Here is the question. At which share of Ge replaced by Si does the longitudinal speed of sound of Ni2PdPtGe4 (Pm) reach 4.35 km/s, within 0.05 km/s? We answer it with MACE-MPA-0 calculations in MACE 0.3.16. The catch is that runs exist for 0, 25, 50 and 75 % and for nothing in between.

Start with 25 %. The value comes out at 4.69 km/s. We are above the target. To learn which way to move, we run at 0 %. The result is 4.36 km/s. This meets the target 4.35 km/s within the tolerance. No more runs are needed.